# Target mean nearest-neighbour distance of In6SbAs5 (P3m1): search over strain along [0001] under uniaxial stress

Sought: the strain along [0001] under uniaxial stress that gives In6SbAs5 (P3m1) a mean nearest-neighbour distance of 2.639 Å, within 0.001 Å. All runs were made with PBE+D3(BJ) in CP2K. No settings other than -3, -2, -1 and 0 % were considered in the calculations.

The search is started at 0 %, where 2.664 Å is obtained. The next run used -2 %, which gave 2.647 Å. This setting was chosen on the side indicated by physics, since stretching a crystal usually moves its atoms apart and the preceding value was too high. A linear estimate through the last two results gives about -2.9 %. The closest available setting, -3 %, is used next and yields 2.639 Å. The target 2.639 Å is thereby reached within the tolerance, and no further runs were made.